The search looked for a work function of 3.373 eV, within 0.050 eV, among 10 films with (11-20) faces that contain silicon. Each candidate was calculated in turn in Quantum ESPRESSO at the PBEsol level.

Earlier calculations had given the mean nearest-neighbour distance for each candidate, listed in the table below.

```
candidate,crystal structure,film,mean nearest-neighbour distance (Å)
CoNiSi2Ge2(11-20),R-3m,7.7 Å,2.33
V2SiC(11-20),R-3m,5.7 Å,2.08
CdSiP2(11-20),R3m,5.9 Å,2.28
La2CuAgSi2(11-20),P-6m2,6.4 Å,2.61
CoNiSi4(11-20),R-3m,5.7 Å,2.29
SiC3(11-20),R3m,8.5 Å,1.58
Ti2Co2NiSi4(11-20),P3m1,5.6 Å,2.30
CoAgSi4(11-20),R-3m,3.8 Å,2.27
CaAl2Si2(11-20),P-3m1,6.2 Å,2.57
Ba2SrSi6(11-20),P-3m1,8.0 Å,2.71
```

In earlier results for films with (11-20) faces that contain silicon, those with a larger mean nearest-neighbour distance tended to have a smaller work function. Candidates were chosen with this in mind.

1. The first candidate was Ti2Co2NiSi4(11-20), whose work function came out as 4.508 eV.
2. Since the value exceeded the target, the next candidate was Ba2SrSi6(11-20), with a larger mean nearest-neighbour distance of 2.71 Å. Its result was 3.343 eV.

Ba2SrSi6(11-20) met the target with 3.343 eV, after two runs.